Using SevenNet-l3i5 in SevenNet 0.13.0, we calculate the volume per atom of 12 crystals that contain iron one by one until one reaches 12.688 Å³ within 0.100 Å³. Known mean atomic masses of the candidates:

```
candidate           mean atomic mass (u)
FeCoNiSi6 (Imm2)                   38.00
FeAsO3 (R3m)                       35.75
TiFeO3 (Pnma)                      30.34
FeCo3 (Cu3Au type)                 58.16
TiVMnFe (P4mm)                     52.40
FeCo3Ge (Cmcm)                     61.05
Fe3Pt2 (P4/mmm)                   111.54
MnFeGe2 (P2_1)                     64.01
FeBiBr (Pmn2_1)                   114.91
VFeIrGe (F-43m)                    92.91
La2FeCoO6 (P4/mmm)                 48.86
Fe2WB3 (Amm2)                      54.66
```

In earlier results for crystals that contain iron, the volume per atom is mostly larger where the mean atomic mass is higher. This is used to pick candidates. Starting with FeBiBr, we obtain a volume per atom of 22.015 Å³. Since the value is too high, we pick FeAsO3, whose mean atomic mass is lower at 35.75 u. The result is 13.496 Å³. The result is above the target, so the next candidate has a lower mean atomic mass. TiFeO3, at 30.34 u, gives 10.366 Å³. The search has ended without a match. The results so far and the search rule put the wanted mean atomic mass between 30.34 u and 35.75 u, but no untried candidate falls in that range. The closest result came from FeAsO3, with 13.496 Å³.